We sought which of 10 sulfur-doped crystals that contain nitrogen has a maximum gap near the Fermi level of 1.402 eV, within 0.090 eV, calculating the maximum gap near the Fermi level one candidate at a time with r2SCAN in VASP. The change in volume per atom of each candidate is known from earlier calculations and is listed in the following table.

| candidate | crystal structure | defect | change in volume (%) |
|---|---|---|---|
| AlN | P6_3/mmc | S-doped, cell of 48 atoms | 3.5 |
| YScInN3 | Cm | S-doped, cell of 24 atoms | 4.3 |
| Al2GaN3 | C222 | S-doped, cell of 24 atoms | 5.5 |
| YSc5N6 | P2/m | S-doped, cell of 24 atoms | 3.9 |
| YN | rock salt | S-doped, cell of 32 atoms | 2.5 |
| GaB2N3 | Imm2 | S-doped, cell of 30 atoms | 5.1 |
| Ge3Sn3N8 | P-6 | S-doped, cell of 28 atoms | 3.2 |
| AlGa3P2N2 | Cm | S-doped, cell of 32 atoms | 4.0 |
| Ba3SrH6Se12N2 | P-6 | S-doped, cell of 24 atoms | -0.7 |
| Si3Sn3N8 | P-6 | S-doped, cell of 28 atoms | 6.5 |

For sulfur-doped crystals that contain nitrogen, earlier results indicate that the maximum gap near the Fermi level is mostly larger where the change in volume per atom is larger. We use this to guide the choice.

We began with S-doped Ba3SrH6Se12N2, whose maximum gap near the Fermi level comes out as 0.843 eV. Being too low, this led us to a candidate with a larger change in volume per atom, namely S-doped YN (2.5 %), for which the calculation gives 0.552 eV. The value for S-doped YN departs further from the target, against the expected trend, so the change in volume per atom is evidently not the only factor. As the result is too low, S-doped AlGa3P2N2 was taken next because of its larger change in volume per atom, 4.0 %, and it gives 0.914 eV. The value lies below the target, and the next candidate, S-doped GaB2N3, has a larger change in volume per atom of 5.1 %. It yields 2.361 eV. A linear estimate from the last two results places the target near a change in volume per atom of 4.4 %. The closest remaining candidate is S-doped YScInN3, with 4.3 %. It gives 1.392 eV. Since this lies within the tolerance, this crystal is the one that was looked for, and five runs were needed in all.